## The share of N replaced by C that gives ZrHfN2 (C2/m) a chosen lattice parameter a

Task: find the share of N replaced by C at which the lattice parameter a of ZrHfN2 (C2/m) reaches 10.6023 Å, within 0.0030 Å. Calculations with PBEsol in VASP answer this. Runs are possible only at 0, 6.25, 12.5 and 25 %.

A first calculation at 6.25 % returns 10.6106 Å.

The value exceeds the target. To find the direction, a second run is made at 25 %. Result: 10.6646 Å.

The step made things worse. So the next run goes the opposite way, to 0 %, and returns 10.6008 Å.

This lies within the tolerance. Done in three runs.